Question for this entry: which of the 9 crystals of space group Cmce reaches a density of 5.051 g/cm³ (within 0.100 g/cm³)? Each candidate gets its own r2SCAN+D3(BJ) calculation in VASP 6.6.1.

The mean atomic mass is already known for every candidate and is listed below.

```
candidate  mean atomic mass (u)
SnO                          67
Se2C                         57
Te2C                         89
I                           127
Br                           80
As                           75
BaS2                         67
CO2                          15
Cl                           35
```

Earlier results for crystals of space group Cmce show that those with a higher mean atomic mass mostly have a higher density. I use this to choose the next candidate. For Te2C, the first candidate, the result is 4.336 g/cm³. The result is below the target, so I picked I, with a higher mean atomic mass of 127 u. Result: 5.073 g/cm³. Close enough to 5.051 g/cm³. This is the one.